### Finding the share of Au replaced by Ag at which Au8Sn (I4/mmm) has the desired volume per atom

The aim is to find the share of Au replaced by Ag at which the volume per atom of Au8Sn (I4/mmm) comes to 17.41 Å³, within 0.02 Å³. Calculations with PBEsol in Quantum ESPRESSO 7.5 are used for this. Only the settings 0, 25, 50, 87.5 and 100 % are available for runs.

At 25 %, the first calculation yields 17.47 Å³.

Since the result lies above the target and the direction is not yet known, a second run is made at 0 %, giving 17.59 Å³.

Going the other way, to 87.5 %, gives 17.29 Å³.

A straight line through the last two runs reaches the target at about 52 %. The nearest setting available is 50 %, which gives 17.40 Å³.

This agrees with the target of 17.41 Å³ within the tolerance. The search stops.